The question is which biaxial strain in the (001) plane brings the density of YScGa2O6 (P2_1/c) to 5.300 g/cm³, within 0.005 g/cm³. Calculations with PBEsol in VASP answer it. The available settings are limited to -3, -2, -1 and 0 %.

Run 1 at 0 % yields 5.264 g/cm³.

The result so far is too low, and stretching a crystal usually lowers its density. This points to -1 %, which gives 5.302 g/cm³. This is within tolerance. The search ends.